## Adjusting the share of In replaced by Sc to set the longitudinal speed of sound of InN (rock salt)

The question here is which share of In replaced by Sc brings the longitudinal speed of sound of InN (rock salt) to 6.69 km/s within 0.20 km/s, and we address it with PET-OMAD-S in UPET 0.3.1. Only the settings 0, 25, 50, 75 and 100 % were available for the calculations, and any answer must be drawn from them.

The search opens with a run at 100 %, which gives 9.63 km/s.

With the first run at a limit of the range and its value too high, the search could move in one direction only. It turned next to 50 %, and the result was 7.18 km/s.

The last step went the right way but not far enough, so the next run is at 25 %, further on. It gives 6.59 km/s.

The value is therefore acceptable, and the search concludes after three runs in total.